The goal is a minimum direct gap of 1.674 eV for Hf3PbO8 (Immm), with a tolerance of 0.030 eV, and the setting we vary is the biaxial strain in the (001) plane. Each run is a PBEsol calculation in VASP. We can only run the calculation at a fixed set of settings, namely -3, -2, -1 and 0 %.

Starting at 0 %, the result is 1.337 eV. So the opening run was at the edge of the range, and it gave too low a value. There is no room to go further out, which means every remaining candidate is on one side. We take -2 % next and get 1.682 eV. That meets the target of 1.674 eV within the tolerance. The search took two runs in total.